The task is to find one of 11 crystals of three elements whose Fermi velocity is 8.398 ×10⁵ m/s, within 0.300 ×10⁵ m/s. The Fermi velocity is obtained from calculations with PBEsol in VASP, made for a single candidate at a time. For each of the candidates, the mean nearest-neighbour distance has been determined in previous calculations. The values are as follows.

```
candidate,structure,mean nearest-neighbour distance (Å)
MgGeSb2,R3m,2.67
Ni2BiBr,P-4m2,2.43
W2SiC,P-6m2,2.29
ZnSnS2,P4/mmm,2.70
CdCoO2,P-4m2,2.00
Hf2AlN,R-3m,2.40
PtRhIr2,P4/mmm,2.64
Al2TeS,P4/mmm,2.76
InAgAu2,I-4m2,2.89
PtSiGe,I-4m2,2.56
Ga2NiPt,P4/mmm,2.55
```

In earlier results for crystals of three elements, the mean nearest-neighbour distance and the Fermi velocity have mostly risen together, so that a larger mean nearest-neighbour distance points to a higher Fermi velocity. This serves as a guide for the search.

1. The first candidate is PtSiGe, whose Fermi velocity comes out as 7.051 ×10⁵ m/s.
2. To raise the result, a crystal with a larger mean nearest-neighbour distance is chosen, namely MgGeSb2 at 2.67 Å, and it yields 3.890 ×10⁵ m/s.
3. The result for MgGeSb2 departs from the target, against the rule of thumb, which makes clear that the mean nearest-neighbour distance is not all that counts. The search proceeds nonetheless. As the last result is too low, we move to InAgAu2, whose mean nearest-neighbour distance is larger at 2.89 Å, and obtain 10.937 ×10⁵ m/s.
4. A straight line through the last two results puts the target at a mean nearest-neighbour distance of about 2.81 Å. Of the candidates left, Al2TeS comes nearest, with 2.76 Å, and it gives 8.424 ×10⁵ m/s.

This is the crystal that was sought, and the search ends here.